### Adjustment of the density of Ba2TiNbO6 (P4/mmm) by strain along [100] under uniaxial stress

The question addressed here is what strain along [100] under uniaxial stress gives Ba2TiNbO6 (P4/mmm) a density of 6.352 g/cm³, within 0.007 g/cm³. It is answered by a sequence of vdW-DF-cx calculations in SIESTA 5.4.2. Calculations are available only at the following settings: -2, -1, 0, +1 and +2 %.

A first calculation at 0 % returns 6.419 g/cm³.

So far the result is too high. It is known that stretching a crystal usually lowers its density. The search therefore moves to +2 %, which yields 6.350 g/cm³. The result is within the tolerance, so no further run is needed. In total, two runs were made.